**The estimated Vickers hardness across crystals of four elements: looking for a given value**

Which of 11 crystals of four elements has an estimated Vickers hardness of 6.93 GPa, within 0.20 GPa? To find out, I calculated the estimated Vickers hardness for one candidate at a time. I used r2SCAN in the unnamed plane-wave code.

The table below lists the bulk modulus of each candidate. These values come from earlier calculations.

| candidate | structure | bulk modulus (GPa) |
|---|---|---|
| Al4SbAsP2 | Cm | 75 |
| Al6SbAs4P | Cm | 74 |
| AlGa2In3As6 | P3m1 | 64 |
| Al5GaP3N3 | P3m1 | 122 |
| In6SbAs4P | Cm | 56 |
| GaInAsN | I2_12_12_1 | 96 |
| AlGaInAs3 | Cm | 68 |
| AlIn3Sb3P | R3m | 52 |
| AlGa2In3N6 | P3m1 | 163 |
| In6SbAsP4 | C222 | 61 |
| AlIn3As3N | P3m1 | 71 |

We use a trend to guide the search. For crystals of four elements, earlier results link a higher bulk modulus to a higher estimated Vickers hardness in most cases.

First, Al5GaP3N3 is calculated. The result is 10.26 GPa. Since the value is too high, the search moves to a lower bulk modulus. The next candidate is Al4SbAsP2, with 75 GPa. It gives 6.64 GPa. This result is too low. So the next candidate should have a higher bulk modulus. I chose GaInAsN, with a bulk modulus of 96 GPa. It gives 6.96 GPa. This crystal meets the target. No further candidates need to be checked.